Which of 12 crystals of two elements has a volume per atom of 19.7 Å³, within 0.8 Å³? The volume per atom is calculated with PBEsol+D3(BJ) in GPAW, one candidate at a time. The mean atomic mass of each candidate is known in advance, as the table shows:

\begin{tabular}{lr}
\hline
candidate & mean atomic mass (u) \\
\hline
RbN2 (I4/mmm) & 37.8 \\
SeS (P4/mmm) & 55.5 \\
GaN (zinc blende) & 41.9 \\
CsN2 (I4/mmm) & 53.6 \\
CuCl2 (fluorite) & 44.8 \\
Li3N (P6\_3/mmc) & 8.7 \\
Al3Cu2 (P-3m1) & 41.6 \\
HgTe (P6\_422) & 164.1 \\
GaSb (wurtzite) & 95.7 \\
Li2Ga (Cmcm) & 27.9 \\
LiO (P6\_3/mmc) & 11.5 \\
MgSe (zinc blende) & 51.6 \\
\hline
\end{tabular}

In earlier results for crystals of two elements, those with a higher mean atomic mass mostly had a larger volume per atom. This rule shapes which candidate comes next. We start with GaSb. The calculation gives 27.6 Å³. This is above the target. A candidate with a lower mean atomic mass should help, and MgSe has one, at 51.6 u. Its result is 25.4 Å³. That is too high, so the next candidate should have a lower mean atomic mass. The choice is LiO, whose mean atomic mass is 11.5 u. It gives 7.9 Å³. Following a straight line through the last two points leads to a mean atomic mass of about 38.5 u. Among the remaining crystals, RbN2 is closest, at 37.8 u. It yields 20.0 Å³. That makes this crystal the answer. It took four runs to find it.